# Finding a crystal with a given band gap among crystals that contain zinc

Among 10 crystals that contain zinc, one with a band gap of 4.859 eV, within 0.100 eV, was to be found. Candidates were calculated one at a time with PBE0 in the unnamed plane-wave code. Before these calculations, the structures were relaxed with PBEsol. The following table lists the mean atomic mass of each candidate, as already known:

\begin{tabular}{lrr}
\hline
candidate & structure & mean atomic mass (u) \\
\hline
Mg3ZnSi4O12 & C2 & 22 \\
ZnCdSn2O4 & Pmm2 & 60 \\
ScZnInO4 & R3m & 41 \\
ZnS & P6\_3mc & 49 \\
ZnHgPb2S4 & Cm & 101 \\
MgZnTe2 & R3m & 86 \\
ZnGeN2 & R3m & 42 \\
ZnSiN2 & R3m & 30 \\
NaScZn4N4 & P2/m & 39 \\
Zn5Te3S2 & R3m & 77 \\
\hline
\end{tabular}

The candidates were chosen with the help of earlier results for crystals that contain zinc, in which a higher mean atomic mass mostly goes together with a smaller band gap.

The first candidate taken was Zn5Te3S2, and its band gap came out as 1.956 eV. To bring the result up, ZnSiN2 was taken next, as its mean atomic mass of 30 u is lower. It gave 2.736 eV. Too low, so the search moved to a lower mean atomic mass, choosing Mg3ZnSi4O12 at 22 u. It gave 6.780 eV. No crystal meeting the criteria was identified in three runs. A mean atomic mass in the range 22 u to 30 u is indicated by the results and by the rule used for the search, but no candidate that has not yet been tried lies in that range. The best result, 6.780 eV, was obtained for Mg3ZnSi4O12.